Our task is to locate the share of O replaced by Cl that brings the lattice parameter c of BiVO4 (I4_1/a) to 11.7334 Å, within 0.0200 Å, by means of r2SCAN calculations in the unnamed code. Runs may be carried out at 0, 3.12, 6.25 and 12.5 %, and at no other settings.

Starting at 0 %, we obtain 11.6212 Å. The first run was placed at one end of the range of settings, and its result came out too low. Only settings on one side are left to try, so the search moves to 6.25 %, which gives 11.8724 Å. A linear estimate from the last two results places the target near 2.8 %. We therefore run at 3.12 %, the nearest setting available, and obtain 11.7398 Å. This meets the target: at 3.12 % the value is 11.7398 Å, which agrees with 11.7334 Å within the tolerance. In all, three runs were needed.